I search 10 tantalum-doped crystals for a maximum gap near the Fermi level of 2.40 eV, within 0.10 eV. Each candidate gets its own r2SCAN calculation in VASP. The table below lists the distance to the site's neighbours of each candidate from earlier calculations.

| candidate | crystal structure | defect | mean distance to neighbours (Å) |
|---|---|---|---|
| WMoO6 | P4/nmm | Ta-doped, cell of 32 atoms | 1.93 |
| ZrGeO4 | Pmn2_1 | Ta-doped, cell of 24 atoms | 2.01 |
| SrTiO3 | cubic perovskite | Ta-doped, cell of 40 atoms | 1.97 |
| HfSiC2 | R3m | Ta-doped, cell of 28 atoms | 2.05 |
| Hf2GeSnO8 | Immm | Ta-doped, cell of 36 atoms | 2.01 |
| LiZrAlPd | F-43m | Ta-doped, cell of 32 atoms | 2.68 |
| SrWO4 | I4_1/a | Ta-doped, cell of 24 atoms | 1.87 |
| InP | zinc blende | Ta-doped, cell of 32 atoms | 2.45 |
| Na2WO4 | spinel | Ta-doped, cell of 28 atoms | 1.86 |
| Cs2ZrI6 | Fm-3m | Ta-doped, cell of 36 atoms | 2.80 |

I let earlier results for tantalum-doped crystals guide the choice. In those, the maximum gap near the Fermi level is mostly smaller where the distance to the site's neighbours is larger.

1. My first calculation is for Ta-doped HfSiC2 and gives 1.42 eV.
2. That is too low, so I take a crystal with a smaller distance to the site's neighbours next: Ta-doped Na2WO4, whose distance to the site's neighbours is 1.86 Å. It gives 5.15 eV.
3. The value is too high. Next is Ta-doped ZrGeO4, with a larger distance to the site's neighbours of 2.01 Å, and it gives 2.36 eV.

That is within the tolerance, so this is the crystal the search was for.